The target is a Debye temperature of 674.85 K, within 20.00 K, among 14 crystals that contain niobium. Each candidate's Debye temperature is calculated in turn with PET-OMAD-S in UPET 0.3.1. Previous calculations provide the mean nearest-neighbour distance for all candidates, as follows:

```json
[
  {"candidate": "NbWAsP3 (Cm)", "mean nearest-neighbour distance (Å)": 2.43},
  {"candidate": "TaNbC2 (P-3m1)", "mean nearest-neighbour distance (Å)": 2.25},
  {"candidate": "TaNbW2S8 (Pm)", "mean nearest-neighbour distance (Å)": 2.39},
  {"candidate": "TaNb2B6 (R-3m)", "mean nearest-neighbour distance (Å)": 2.00},
  {"candidate": "NbRhPb (half-Heusler)", "mean nearest-neighbour distance (Å)": 2.69},
  {"candidate": "Nb8CN7 (C2/m)", "mean nearest-neighbour distance (Å)": 2.19},
  {"candidate": "TaNbP2 (Pm)", "mean nearest-neighbour distance (Å)": 2.42},
  {"candidate": "TiNbAlC (P-6m2)", "mean nearest-neighbour distance (Å)": 2.30},
  {"candidate": "Hf2Nb3N5 (R-3m)", "mean nearest-neighbour distance (Å)": 2.20},
  {"candidate": "Zr2HfNbN4 (P-6m2)", "mean nearest-neighbour distance (Å)": 2.23},
  {"candidate": "Nb3B2C (Amm2)", "mean nearest-neighbour distance (Å)": 1.96},
  {"candidate": "Ti2Nb2CN3 (P4mm)", "mean nearest-neighbour distance (Å)": 2.11},
  {"candidate": "TaNbCN (P31m)", "mean nearest-neighbour distance (Å)": 2.23},
  {"candidate": "TaNbVC3 (I4mm)", "mean nearest-neighbour distance (Å)": 2.12}
]
```

Earlier results for crystals that contain niobium point to a rule that holds for most of them: a larger mean nearest-neighbour distance goes with a lower Debye temperature. The candidates were picked on that basis. Zr2HfNbN4 comes first. The calculation gives 573.60 K. That is too low, so the next candidate has a smaller mean nearest-neighbour distance: Ti2Nb2CN3, at 2.11 Å. It gives 737.70 K. The linear estimate from the last two results is a mean nearest-neighbour distance of about 2.16 Å. The closest remaining candidate is Nb8CN7, at 2.19 Å, giving 677.29 K. This is the crystal I was looking for, so the search ends here.